# Share of Sn replaced by Pb needed for a chosen formation energy in CdSn3S4 (Pm-3m)

At which share of Sn replaced by Pb does the formation energy of CdSn3S4 (Pm-3m) reach -0.5954 eV/atom, within 0.0090 eV/atom? We answer this with PET-MAD-S 1.6 calculations in UPET 0.3.1. The search is limited to 0, 33.3, 66.7 and 100 %. Runs at other settings are not possible.

The first run, at 33.3 %, gives -0.5351 eV/atom. This is too high. One run does not show which way to go, so we try 66.7 %. It gives -0.5965 eV/atom. This lies within the tolerance of the target. The search took two runs.